Which of the crystals of space group R-3m has the density we want

We look for a crystal with a density of 3.7 g/cm³, within 0.3 g/cm³, among 13 crystals of space group R-3m, calculating one candidate after another with PBE in VASP. For every candidate, the mean atomic mass is known in advance:

| candidate | mean atomic mass (u) |
|---|---|
| InSe | 96.90 |
| Cs2Cl | 100.42 |
| Sn3Te2O | 104.55 |
| W3Mo2 | 148.68 |
| MgB2 | 15.31 |
| Al4N3 | 21.42 |
| Cs3C | 102.69 |
| Tl | 204.38 |
| Ba5HfO2 | 112.14 |
| Ge3N | 57.97 |
| Mn2Sn | 76.20 |
| B6N | 11.27 |
| CsSc | 88.93 |

Looking at earlier results for crystals of space group R-3m, a higher mean atomic mass generally comes with a higher density. This trend, limited to crystals of space group R-3m, shapes the search.

The search opens with W3Mo2, and the result is 15.4 g/cm³.

Since the value is above the target, a crystal with a lower mean atomic mass comes next. B6N, whose mean atomic mass is 11.27 u, yields 2.5 g/cm³.

A straight line through the last two results puts the target at a mean atomic mass of about 24.05 u. The nearest of the remaining candidates is Al4N3, at 21.42 u, and it gives 3.7 g/cm³.

That settles it: this is the crystal that meets the target of 3.7 g/cm³.